The aim of this series of runs is to find the biaxial strain in its plane at which the maximum zone-centre phonon frequency without LO shift of MoS2 (single layer) reaches 465.91 cm⁻¹, within 0.70 cm⁻¹. Each run is a PBEsol calculation in Quantum ESPRESSO 7.5. Because runs are possible only at -1.6, -0.8, 0, +0.8 and +1.6 %, any setting outside this list lies beyond what the data set can address.

The first run, at 0 %, gives 473.23 cm⁻¹. The result is too high, but one run cannot show which way the setting should change, so the next calculation is done at +1.6 %. It gives 465.64 cm⁻¹. This is within the tolerance of the target, so the search ended here after two runs. The interpolated setting for exactly 465.91 cm⁻¹ lies at about +1.543 %.